The aim here is an in-plane stress of -2.7 GPa for ZnSe (P4/nmm), accurate to 0.2 GPa, and the setting to vary is the biaxial strain in the (001) plane. All runs use r2SCAN+D3(BJ) in the unnamed code. We should keep in mind that runs can only be made at the following settings: -3, -1.5, +1.5 and +3 %.

We begin at +3 % and obtain 2.0 GPa. The value so far is too high. Since more stretching needs more tensile stress, the next setting should lie on the side this indicates, and so we take -1.5 %, which gives -1.2 GPa. The straight line through the two most recent results crosses the target close to -3.6 %. So we run at -3 %, the nearest setting, and get -2.7 GPa. This result is within the tolerance, so the search is finished.